Objective: one of 8 crystals that contain aluminium with an effective hole mass of 0.39 mₑ, to within 0.01 mₑ. Method: PBE in GPAW 26.7.0, one candidate per run.

Earlier calculations give the band gap of each candidate:

```
candidate,band gap (eV)
Al2GaAs3 (I-4m2),1.1
Al4AsP3 (Amm2),1.4
AlGaIn4As2P4 (C222),0.5
AlIn5P6 (Pm),0.8
Al5GaInAs7 (Cm),1.1
YAl3PN3 (Cm),1.2
Al5InAsP5 (R3),1.9
Al2GaN3 (I4/mmm),2.4
```

For crystals that contain aluminium, a larger effective hole mass is mostly found together with a larger band gap, according to earlier results. Candidates are chosen accordingly. The search starts with Al2GaN3: 0.75 mₑ. This is above the target, so the next candidate has a smaller band gap: Al4AsP3, with a band gap of 1.4 eV. It gives 0.30 mₑ. The last value lies below the target. Moving to a larger band gap, Al5InAsP5 (1.9 eV) is calculated, and 0.39 mₑ is obtained. The crystal therefore matches the target of 0.39 mₑ within tolerance, after three runs.